**Adjusting thickness of a film with (110) faces to reach a chosen electron affinity in ZnSe (zinc blende)**

Target: an electron affinity of 4.165 eV for ZnSe (zinc blende), within 0.040 eV. To get there, the thickness of a film with (110) faces is changed and each run is calculated in VASP 6.6.1 with PBE. Calculations are limited to 4.1, 8.1, 12.2 and 16.2 Å.

The first setting tried is 4.1 Å, which gives 3.425 eV.

First run used the outermost setting, and the value was too low. That leaves settings on one side only. Next: 12.2 Å, which gives 4.043 eV.

Right direction, too short a step. The next run at 16.2 Å gives 4.146 eV.

That is within the tolerance of the target, so the search stops here.